# Matching a prescribed density within a set of crystals of space group R-3m

Using VASP 6.6.1 with PBE+D3(BJ), I determine which of 14 crystals of space group R-3m has a density of 7.57 g/cm³, to within 0.20 g/cm³, by calculating one candidate after another. The candidates and their known mean atomic masses:

| candidate | mean atomic mass (u) |
|---|---|
| SnO2 | 50.24 |
| HfCl2 | 83.13 |
| TiTe2 | 101.02 |
| B | 10.81 |
| PtC2 | 73.03 |
| LiSb2 | 83.49 |
| Nb | 92.91 |
| MoTe2 | 117.05 |
| YZr2 | 90.45 |
| PtS2 | 86.40 |
| ZnGe2P6 | 44.05 |
| K | 39.10 |
| NaCrO2 | 26.75 |
| Bi2Se3 | 130.97 |

Earlier results for crystals of space group R-3m show that those with a higher mean atomic mass mostly have a higher density. I use this to guide the choice of the next candidate.

The first candidate is K, which gives 0.83 g/cm³. With the result below the target, I go to a higher mean atomic mass and calculate Bi2Se3 (130.97 u). It gives 7.71 g/cm³. With this crystal the target is met, and I end the search after two runs.